The search looks for the pressure that brings the minimum direct gap of Si3Ge3N8 (P-6) to 5.351 eV within 0.040 eV, using HSE06@PBE calculations in GPAW 26.7.0. All calculations use structures relaxed earlier with PBE. Each run must use one of the following settings: 0, 5, 10, 15 and 20 GPa.

A first run at 0 GPa yields 4.509 eV.
Result of the first run, at the edge of the range: too low. The search therefore moves to the only side left and runs 5 GPa, obtaining 4.771 eV.
From a straight line through the last two results, the target lies near 16.1 GPa. At 15 GPa, the closest available setting, the result is 5.192 eV.
The last two runs give a linear estimate of about 18.8 GPa, so the next run is at 20 GPa, the nearest available setting. It gives 5.336 eV.
The tolerance is met, which completes the search after four runs.